Formation energy across crystals of space group I-42m: a screening study

Using MACE-MPA-0 in MACE, candidates from 10 crystals of space group I-42m are calculated one after another to find a formation energy of -1.4795 eV/atom, within 0.1000 eV/atom.

Listed below is the mean nearest-neighbour distance of every candidate, as obtained in earlier calculations.

| candidate | mean nearest-neighbour distance (Å) |
|---|---|
| CaIn2Se4 | 2.67 |
| Cu3BiS4 | 2.34 |
| HfCo4Ge6 | 2.33 |
| LaTi2O6 | 2.02 |
| Cu2HgSiSe4 | 2.41 |
| MgAu2GeS4 | 2.36 |
| ZnBeSn2As4 | 2.40 |
| RbLaSn2O6 | 2.20 |
| NaMn2InTe4 | 2.81 |
| ScTi2CuO6 | 2.02 |

Earlier results for crystals of space group I-42m show that those with a larger mean nearest-neighbour distance mostly have a higher formation energy, and this guides the choice. The first candidate is HfCo4Ge6, with a formation energy of -0.2926 eV/atom. Too high. Next comes LaTi2O6, whose mean nearest-neighbour distance is smaller, at 2.02 Å, and its result is -3.0799 eV/atom. According to a straight line through the last two points, a mean nearest-neighbour distance of about 2.20 Å should meet the target. The closest remaining choice, RbLaSn2O6 at 2.20 Å, gives -2.1939 eV/atom. Based on the results so far and the selection rule, the crystal sought should have a mean nearest-neighbour distance between 2.20 Å and 2.33 Å. None of the candidates not yet tried lies there, so the search closes after three runs without a match. The closest computed value belonged to RbLaSn2O6: -2.1939 eV/atom.